Question: at which pressure does Al5CoNi2Ru (Pmm2) reach a lattice parameter c of 8.0296 Å, to within 0.0100 Å? The answer comes from SevenNet-0 calculations run in SevenNet. Keep in mind that results exist only at 0, 4, 8 and 16 GPa.

A first calculation at 0 GPa comes out at 8.0943 Å. So far the result is too high. We know that pressure usually shortens the lattice parameters, so the search moves to 8 GPa. That run gives 7.9707 Å. A straight line through the last two runs reaches the target at about 4.2 GPa. The nearest available setting is 4 GPa, which gives 8.0253 Å. This is close enough to the target of 8.0296 Å, and the search ends after three runs.